The share of Ge replaced by Ga at which Si4Ge2C (Cm) reaches a target lattice parameter c

The aim was to find the share of Ge replaced by Ga that brings the lattice parameter c of Si4Ge2C (Cm) to 10.990 Å, within 0.009 Å. The calculations used PET-OMAD-S in UPET 0.3.1. The accessible settings are restricted to 0, 8.33, 12.5 and 25 %.

The first run, at 12.5 %, gave 11.052 Å. The value was too high, but one run cannot show the direction. We therefore ran a second calculation at 8.33 % and obtained 11.023 Å. Drawing a straight line through the last two results gives about 3.6 % for the target. The closest setting available, 0 %, gave 10.991 Å. This meets the tolerance. In total, the search required three runs.

The following table summarizes every run in the sequence in which it was carried out.

```
share replaced (%),c (Å)
12.5,11.052
8.33,11.023
0,10.991
```